The task is to find, among 11 crystals that contain aluminium, a crystal with an effective hole mass of 0.797 mₑ, to within 0.080 mₑ. Each candidate is calculated separately with r2SCAN in the unnamed plane-wave code.

For each candidate the minimum direct gap is already known from previous calculations, as shown below.

\begin{tabular}{lrr}
\hline
candidate & structure & minimum direct gap (eV) \\
\hline
Zn2AlCuS4 & I-42m & 2.2 \\
Al3In3SbAs3P2 & P31m & 1.2 \\
Al2Ga4As3P3 & P1 & 1.8 \\
Al5InP6 & P3m1 & 2.2 \\
AlGa2In2N5 & I-4m2 & 1.2 \\
ScAl2N3 & P6\_3mc & 3.6 \\
TaAlPb2O6 & Fm-3m & 3.2 \\
AlCd2AuSe4 & I-42m & 0.7 \\
AlGa2In3As6 & P31m & 0.4 \\
Al2GaN3 & P6\_3mc & 3.8 \\
ScAlSi2O7 & C2 & 5.3 \\
\hline
\end{tabular}

The search is guided by earlier results for crystals that contain aluminium: where the minimum direct gap is larger, the effective hole mass is mostly larger too.

1. For Al5InP6, the first candidate, the calculation gives 0.413 mₑ.
2. We need a higher value and therefore a larger minimum direct gap. The next candidate, TaAlPb2O6 (3.2 eV), yields 0.465 mₑ.
3. The value is too low. Al2GaN3, with a larger minimum direct gap of 3.8 eV, comes next and gives 0.795 mₑ.

With this result the target of 0.797 mₑ is met, and the search among the crystals is complete.